The target is a band gap of 1.76 eV, within 0.10 eV. There are 9 crystals of space group R-3m that contain oxygen to choose from. Candidates are calculated one by one, using PW91 in SIESTA. Each candidate's volume per atom comes from an earlier calculation. The table gathers these values.

| candidate | volume per atom (Å³) |
|---|---|
| LiAlO2 | 8.4 |
| MgZnO2 | 9.9 |
| LiRhO2 | 9.8 |
| NiO | 9.2 |
| LiGaO2 | 9.3 |
| Mg6ZnO7 | 9.8 |
| MgCuO2 | 9.8 |
| MgSnO2 | 13.3 |
| NaTlO2 | 14.3 |

Earlier results for crystals of space group R-3m that contain oxygen show a trend. Those with a larger volume per atom mostly have a smaller band gap. This guides the choice.

Start with LiGaO2. The calculation gives 3.57 eV. This lies above the target. A larger volume per atom should help. MgZnO2 is taken next, with a volume per atom of 9.9 Å³. The result is 2.45 eV. That is too high. So the next crystal should have a larger volume per atom. The choice is MgSnO2, with a volume per atom of 13.3 Å³. It gives 0.34 eV. The search ends here without a match. The results so far and the guiding rule place the wanted volume per atom between 9.9 Å³ and 13.3 Å³. No untried candidate falls in that range. The closest result came from MgZnO2, with 2.45 eV.